Question: which of 13 crystals that contain iron has a mean nearest-neighbour distance of 2.6481 Å, within 0.0300 Å? We calculate the mean nearest-neighbour distance one candidate at a time, using PBE in VASP 6.6.1. For all candidates, the mean atomic mass is known in advance:

```
candidate,mean atomic mass (u)
HfFe2 (cubic Laves),96.73
MnFeCoNi (Amm2),57.10
FeAgSeO (R3m),64.67
Mn2Fe3Ni5 (P2/m),57.09
Cr3FeO6 (R3),30.78
BaFeSbF (P4/nmm),83.48
CrFeS2 (P-3m1),42.99
FePbO2 (P4/mmm),73.76
SrFe4Sb12 (Im-3),104.24
LuFeC2 (Amm2),63.71
Fe2P (P-62m),47.55
Fe2GeP (P-6m2),53.82
Fe3Co2Pt (P2/m),80.08
```

For crystals that contain iron, earlier results link mean atomic mass and mean nearest-neighbour distance. A higher mean atomic mass usually means a larger mean nearest-neighbour distance. The choice follows that link. For Cr3FeO6, the first candidate, we get 1.9539 Å. Below target. The next choice is BaFeSbF, with a higher mean atomic mass of 83.48 u. Its result is 2.6287 Å. This is the crystal the search was after. It took two runs to find it.